The search covers 10 crystals of space group P-6m2. Elastic constant C11 is calculated successively with PET-OMat-S in UPET until a value within 10 GPa of 103 GPa is found.

Table: mean nearest-neighbour distance per candidate, from earlier calculations.

```
candidate    mean nearest-neighbour distance (Å)
CoCuAg2                                   2.7484
TiNb3N4                                   2.2167
NbV4MoC6                                  2.1312
Mn3Pt2Re3                                 2.5892
TaMn6Al3As3                               2.5409
RuMo3Si4                                  2.4907
Cu6PtIr                                   2.5975
NbCr4MoC6                                 2.0788
NiRu2Mo                                   2.6160
LiGd2ZnIn2                                2.9624
```

Trend used for selection, valid for crystals of space group P-6m2: a larger mean nearest-neighbour distance usually goes with a lower elastic constant C11, according to earlier results. First calculated: NbV4MoC6, with an elastic constant C11 of 517 GPa. Above target. A candidate with a larger mean nearest-neighbour distance is taken: CoCuAg2, mean nearest-neighbour distance = 2.7484 Å, giving 175 GPa. Linear estimate from the last two results: mean nearest-neighbour distance ≈ 2.8783 Å. Nearest remaining candidate: LiGd2ZnIn2 (2.9624 Å), result 97 GPa. This is the crystal being searched for, and the search ends.